Which strain along [001] under uniaxial stress gives MgZnO2 (Pmmn) a volume per atom of 9.66 Å³, within 0.01 Å³, is the question here, and calculations with PET-OMAD-S in UPET 0.3.1 settle it. Runs are available at 0, +1.2, +2.4 and +3.6 % and at no other settings.

The search starts at +1.2 %, where the result is 9.60 Å³.

The search now has a value that is too low. Because stretching a crystal usually gives it more volume, it turns to +2.4 %, and this run produces 9.66 Å³. This is within the tolerance of the target value, so the search ends.